### Electron affinity across films that contain strontium: locating a wanted value

We look for a crystal among 11 films that contain strontium with an electron affinity of 2.93 eV, to within 0.06 eV. Each candidate is calculated separately, using HSE06 in VASP 6.6.1. The relaxation of the structures was carried out with PBEsol, before the calculations reported here.

Earlier calculations have already provided the band gap of these candidates. They are listed here.

| candidate | crystal structure | film | band gap (eV) |
|---|---|---|---|
| Sr2BrCl3(010) | – | 13 Å, Br at the surface | 5.760 |
| Sr2Zn2BiAsF2(100) | – | 8 Å, Bi at the surface | 0.707 |
| SrCaH4(010) | – | 14 Å, H at the surface | 3.503 |
| SrCd2SbAs(11-20) | – | 9 Å, As at the surface | 1.065 |
| SrCd2SbP(11-20) | – | 9 Å, P at the surface | 1.143 |
| SrCeO3(11-20) | P3m1 | 5.7 Å | 3.672 |
| Sr2Zn2AsPF2(100) | – | 8 Å, P at the surface | 1.831 |
| SrCaAl4Si4(11-20) | – | 8 Å, Sr at the surface | 0.704 |
| Sr2PbSe3(001) | – | 9 Å, Sr at the surface | 1.812 |
| Sr2Ca2H7Br(010) | – | 14 Å, Br at the surface | 4.233 |
| BaSrTiO4(100) | I4mm | 9.8 Å | 3.174 |

The search is guided by a trend seen in earlier results for films that contain strontium. Those with a larger band gap mostly have a smaller electron affinity.

Our first calculation, for Sr2Zn2BiAsF2(100), gives an electron affinity of 2.37 eV. Too low, so we choose a smaller band gap. The next candidate is SrCaAl4Si4(11-20) (0.704 eV), which gives 2.94 eV. Since this matches 2.93 eV within the tolerance, the search ends with this crystal.